The density of WMo3Te2Se6 (Pm) as a function of share of Se replaced by S

We want to find the share of Se replaced by S at which the density of WMo3Te2Se6 (Pm) comes to 6.667 g/cm³, to within 0.060 g/cm³, and use SevenNet-l3i5+D3(BJ) calculations in SevenNet for this purpose. Runs exist for 0, 33.3, 83.3 and 100 % and for no other settings, so the question has to be answered on this grid.

The search begins at 33.3 %, where the value is 7.505 g/cm³. That is too high, and a single run does not show which way to move, so a second run follows at 0 %. It gives 7.868 g/cm³. The direction was wrong, and we switch to 100 %, on the other side. There the value is 6.697 g/cm³. This result is close enough to the target of 6.667 g/cm³, and the search stops after three runs.